For ZrHfTi2O8 (I-4), we look for the biaxial strain in the (001) plane at which the density comes to 6.02 g/cm³ within 0.02 g/cm³. All runs use MACE-MPA-0 and are done in MACE. Runs can be done at -2.4, -1.2, 0, +1.2 and +2.4 %, but not at any setting in between or beyond.

We start at +1.2 % and get 6.10 g/cm³.

Physics helps here: stretching a crystal usually lowers its density. As the current value is too high, we move to +2.4 %. The result is 6.02 g/cm³. That falls close enough to 6.02 g/cm³, and the search is done.